Finding the right pressure for the mean nearest-neighbour distance of ScS (rock salt)

The question was at which pressure the mean nearest-neighbour distance of ScS (rock salt) reaches 2.519 Å, to within 0.003 Å. I've tried to answer it with PBEsol calculations in the unnamed plane-wave code. The set-up only allows runs at 0, 2, 4 and 8 GPa, so I can't check any intermediate values.

Starting at 0 GPa, I obtained 2.573 Å. Because pressure usually brings the atoms closer together, a value that is too high tells you which side of the range to search. I therefore went to 4 GPa and got 2.544 Å. Fitting a straight line to the last two runs points to about 7.4 GPa. The run at 8 GPa, as close to that as the settings allow, gave 2.520 Å. That falls within the tolerance, so no further runs were needed.